The task was to find which of 14 crystals of space group C2/m had a transverse speed of sound of 6.746 km/s, within 0.200 km/s. The transverse speed of sound was calculated with MACE-MPA-0 in MACE for one candidate at a time.

For all candidates, the mean atomic mass was available in advance, as listed in the following table.

```
candidate,mean atomic mass (u)
TlCu7O4,59.4
MgHfO3,50.2
Fe2CoNi4Pd,64.0
ZrNb5C6,52.3
NaScSn2O6,40.1
Y2ScAg3O6,53.5
Mg4HfTiO8,32.3
Mg2TiB6,17.9
In2Ag3BiO6,71.5
Ti6C5,31.6
Co7Cu,59.5
Fe3Pt2,111.5
TiNbSi4,42.2
Ta4Co7Cu,100.0
```

Earlier results for crystals of space group C2/m showed that those with a higher mean atomic mass mostly had a lower transverse speed of sound, and this guided the choice of candidates.

We started with TiNbSi4, which gave 4.372 km/s.

The value fell short of the target, so the search turned to a crystal with a lower mean atomic mass, Mg2TiB6 at 17.9 u. The result was 6.773 km/s.

This was the crystal in question, found after two runs.